Density of AlInCu2O4 (P2/m) as a function of pressure

For AlInCu2O4 (P2/m), the aim is a density of 6.00 g/cm³ within 0.01 g/cm³, reached by varying the pressure. The runs use PBEsol in VASP. Calculations are available only at the settings 0, 1.5, 3 and 4.5 GPa.

At 0 GPa, the initial run gives 5.88 g/cm³.

The value obtained so far is too low. Since pressure raises the density, the next run uses 3 GPa, which gives 6.00 g/cm³.

The target of 6.00 g/cm³ is thereby met within the tolerance, and the search ends after two runs.